# Screening barium-doped crystals for a given change in volume per atom

Which of the 8 barium-doped crystals has a change in volume per atom within 0.100 % of -3.575 %? I calculated the candidates in turn with PBE, using VASP. Listed here is the distance to the site's neighbours of each candidate, as obtained in earlier calculations.

| candidate | crystal structure | defect | mean distance to neighbours (Å) |
|---|---|---|---|
| TiSnPb2O6 | P4mm | Ba-doped, cell of 40 atoms | 2.79 |
| K | bcc | Ba-doped, cell of 32 atoms | 4.61 |
| ZrFe2PbO6 | R3 | Ba-doped, cell of 40 atoms | 2.68 |
| K2LiAgS2 | P-4m2 | Ba-doped, cell of 24 atoms | 3.31 |
| LaYScAlO6 | R3 | Ba-doped, cell of 40 atoms | 2.54 |
| Cs2SnCl6 | Fm-3m | Ba-doped, cell of 36 atoms | 3.53 |
| CsLiSO4 | P6_3 | Ba-doped, cell of 28 atoms | 3.05 |
| LaAgO2 | R-3m | Ba-doped, cell of 28 atoms | 2.67 |

Earlier results for barium-doped crystals show that those with a larger distance to the site's neighbours mostly have a smaller change in volume per atom, and this is used to guide the choice of candidates.

Starting with Ba-doped LaYScAlO6, the result is 1.092 %.

The value is too high. Moving to a larger distance to the site's neighbours, the next candidate was Ba-doped Cs2SnCl6, with 3.53 Å, and it gave -3.518 %.

That matches the target of -3.575 %, so this crystal is the one looked for.